Screening crystals of space group R-3 for a target maximum zone-centre phonon frequency without LO shift

Among 12 crystals of space group R-3, a crystal with a maximum zone-centre phonon frequency without LO shift of 384 cm⁻¹, within 50 cm⁻¹, is sought. Each candidate is calculated in turn with PET-OMat-S using UPET 0.3.1. The mean atomic mass of each candidate is already known and is listed below.

```json
[
  {"candidate": "LiAlC2O6", "mean atomic mass (u)": 15.39},
  {"candidate": "Co6Ir", "mean atomic mass (u)": 77.97},
  {"candidate": "Li8NbO6", "mean atomic mass (u)": 16.29},
  {"candidate": "CrNiC2O6", "mean atomic mass (u)": 23.07},
  {"candidate": "Cu2PtWO6", "mean atomic mass (u)": 60.20},
  {"candidate": "TlMo6Te8", "mean atomic mass (u)": 120.06},
  {"candidate": "FeCo3Se8", "mean atomic mass (u)": 72.03},
  {"candidate": "Mn3RuSe8", "mean atomic mass (u)": 74.80},
  {"candidate": "Na6InAuS4", "mean atomic mass (u)": 48.16},
  {"candidate": "La2MnCoO6", "mean atomic mass (u)": 48.77},
  {"candidate": "RbAlC2O6", "mean atomic mass (u)": 23.25},
  {"candidate": "Y3Pt4", "mean atomic mass (u)": 149.58}
]
```

Among crystals of space group R-3, those with a higher mean atomic mass have mostly had a lower maximum zone-centre phonon frequency without LO shift in earlier results, and the search uses this as a guide. Candidate 1 is LiAlC2O6, and the result is 1412 cm⁻¹. With the result too high, the search turns to a higher mean atomic mass. TlMo6Te8, with 120.06 u, gives 267 cm⁻¹. Since the value falls short of the target, a crystal with a lower mean atomic mass is chosen next. This is Mn3RuSe8, at 74.80 u, which gives 351 cm⁻¹. The result agrees with the target of 384 cm⁻¹ within the tolerance. The search ends with this crystal.